Searching crystals of space group I-42d for a wanted density

This section looks for a crystal among 8 crystals of space group I-42d whose density is 4.5 g/cm³, give or take 0.1 g/cm³. Candidates are calculated one by one with SevenNet-0+D3(BJ) in SevenNet. Below we list the mean atomic mass, which is already available for all candidates.

<table>
<tr><th>candidate</th><th>mean atomic mass (u)</th></tr>
<tr><td>SiO2</td><td>20.0</td></tr>
<tr><td>MgSnP2</td><td>51.2</td></tr>
<tr><td>AuBS2</td><td>68.0</td></tr>
<tr><td>GaCuTe2</td><td>97.1</td></tr>
<tr><td>GaCuS2</td><td>49.3</td></tr>
<tr><td>GaCuSe2</td><td>72.8</td></tr>
<tr><td>MgSiN2</td><td>20.1</td></tr>
<tr><td>ZnSnP2</td><td>61.5</td></tr>
</table>

Looking at earlier results for crystals of space group I-42d, a higher mean atomic mass usually comes with a higher density. The search makes use of this. The search opens with GaCuSe2, and its density is 5.6 g/cm³. That is too high, so we turn to a crystal with a lower mean atomic mass: MgSnP2, whose mean atomic mass is 51.2 u. It gives 3.5 g/cm³. A linear estimate from the last two results points to a mean atomic mass near 61.5 u. The nearest remaining candidate is ZnSnP2, at 61.5 u, which yields 4.6 g/cm³. That settles it: this is the crystal the search set out to find.